This search looked for the biaxial strain in the (111) plane at which ZrCu (CsCl type) had a Fermi velocity of 2.952 ×10⁵ m/s, within 0.004 ×10⁵ m/s. All runs used PBE in VASP. Only the settings -3, -1.5, 0, +1.5 and +3 % were accessible to the calculations.

Starting at 0 %, the calculation returned 2.933 ×10⁵ m/s. This came out too low, but one run alone did not show the direction, so a second run followed at -3 %, giving 2.963 ×10⁵ m/s. A linear estimate from the last two runs put the target at about -1.9 %, so we ran at -1.5 %, the closest setting available. It gave 2.954 ×10⁵ m/s. The search ended at -1.5 %, where the result of 2.954 ×10⁵ m/s met the target. It had taken three runs.